For Ga2PN (P4/mmm), I determine with rev-vdW-DF2 calculations in VASP the biaxial strain in the (001) plane at which the density comes to 5.83 g/cm³ within 0.02 g/cm³. For this question I was limited to -2.4, -1.2, 0, +1.2 and +2.4 %.

I begin at 0 %, where I find 5.63 g/cm³. At this point my result was too low. It is known that stretching a crystal usually lowers its density, so the next setting I chose was −2.4 %, and it yielded 5.83 g/cm³. This is close enough to 5.83 g/cm³ to meet the tolerance, and I stopped there.